**Setting the mean nearest-neighbour distance of CaZrO3 (cubic perovskite) by pressure**

Which pressure gives CaZrO3 (cubic perovskite) a mean nearest-neighbour distance of 2.220 Å? A deviation of up to 0.001 Å is accepted. The mean nearest-neighbour distance is calculated with r2SCAN in the unnamed code. The available settings are 0, 1.5, 3 and 6 GPa. No others can be computed.

At 0 GPa, the result is 2.226 Å.

Current value: too high. Because pressure usually brings the atoms closer together, we move to 1.5 GPa. Result: 2.220 Å. This is within the tolerance. The search ends.